Finding the share of Ta replaced by V that gives ZrTaCN (P3m1) the wanted volume per atom

For ZrTaCN (P3m1), the volume per atom is to be brought to 10.57 Å³, within 0.06 Å³, by varying the share of Ta replaced by V. Calculations with PBEsol in the unnamed code supply the values. Calculations are available only at 0, 25, 50, 75 and 100 %.

Run one is made at 50 % and gives 11.18 Å³. A second point is needed, as the first is too high and says nothing about the trend. At 0 % the value is 11.70 Å³. The result went the wrong way, so the next setting, 100 %, lies on the other side. It gives 10.58 Å³. The search ends here, after three runs. The result is within the tolerance.